The mean nearest-neighbour distance of ZnCd2Cl6 (P-3m1) should reach 2.5409 Å, within 0.0030 Å. The strain along [11-20] under uniaxial stress needed for this is found from r2SCAN+D3(BJ) calculations in GPAW. Calculations are available only at the following settings: 0, +1.5, +3 and +4.5 %.

Starting at 0 %, the value comes out as 2.5790 Å. A value that is too high at an extreme setting leaves one direction open. The search moves to +1.5 %, which gives 2.5603 Å. A linear estimate from the last two runs points to about +3.1 %. The closest setting available is +3 %, which gives 2.5409 Å. The result meets the target of 2.5409 Å within the tolerance, so no further run is needed. The search took three runs.